The aim is to find, among 15 crystals of two elements, a crystal whose density equals 9.267 g/cm³ to within 0.400 g/cm³. Candidates are evaluated successively by r2SCAN+SOC calculations with the unnamed plane-wave code.

Known values of mean atomic mass for the candidates are given below.

<table>
<tr><th>candidate</th><th>structure</th><th>mean atomic mass (u)</th></tr>
<tr><td>RhMo3</td><td>Pm-3n</td><td>97.7</td></tr>
<tr><td>Zr3N</td><td>P6_322</td><td>71.9</td></tr>
<tr><td>Si11C</td><td>P3m1</td><td>26.7</td></tr>
<tr><td>AlPt</td><td>P2_13</td><td>111.0</td></tr>
<tr><td>NbP</td><td>WC type</td><td>61.9</td></tr>
<tr><td>Ta3In</td><td>P4/mmm</td><td>164.4</td></tr>
<tr><td>PtRh3</td><td>I4/mmm</td><td>126.0</td></tr>
<tr><td>AlAg5</td><td>P-62m</td><td>94.4</td></tr>
<tr><td>NbRh</td><td>NiAs type</td><td>97.9</td></tr>
<tr><td>TiP</td><td>P6_3/mmc</td><td>39.4</td></tr>
<tr><td>InTe</td><td>rock salt</td><td>121.2</td></tr>
<tr><td>Ti2V</td><td>Cmcm</td><td>48.9</td></tr>
<tr><td>Cu7Si</td><td>Fm-3m</td><td>59.1</td></tr>
<tr><td>HfRh3</td><td>Cu3Au type</td><td>121.8</td></tr>
<tr><td>WB3</td><td>R-3m</td><td>54.1</td></tr>
</table>

Among crystals of two elements, previous calculations indicate that a higher mean atomic mass generally accompanies a higher density, and the selection is made accordingly.

The search starts with TiP, which gives 4.232 g/cm³. The result being too low, the search proceeds to AlAg5, whose mean atomic mass of 94.4 u is higher. It returns 9.314 g/cm³. This identifies the crystal sought, and no further candidates need to be examined.